A search over the biaxial strain in the (0001) plane for a target density of NiCu3 (R-3m)

For NiCu3 (R-3m), the density depends on the biaxial strain in the (0001) plane. The aim is a density of 8.89 g/cm³, within 0.01 g/cm³. We calculate it with PBE in Quantum ESPRESSO. Calculations are available only at the following settings: -1, -0.5, 0, +0.5 and +1 %.

At 0 %, the starting point, the value is 8.95 g/cm³. So far the result is too high. It is known that stretching a crystal usually lowers its density. The search therefore moves to +0.5 %. The value there is 8.89 g/cm³. This is within the tolerance. No further run is needed.